For InAgO2 (R-3m), we ask which biaxial strain in the (0001) plane gives a density of 7.10 g/cm³, with a tolerance of 0.02 g/cm³, and answer it with PBEsol runs in Quantum ESPRESSO. Runs can be performed at 0, +1.5, +3 and +4.5 %, but not at any intermediate setting.

Starting at 0 %, we obtain 7.26 g/cm³. So far the value is too high. We know that stretching a crystal usually lowers its density, so the search continues with +3 % and obtains 6.96 g/cm³.

Fitting a straight line to the last two runs gives about +1.6 %. Running at +1.5 %, the nearest setting, yields 7.10 g/cm³. This is within the tolerance, so the search ends here after three runs.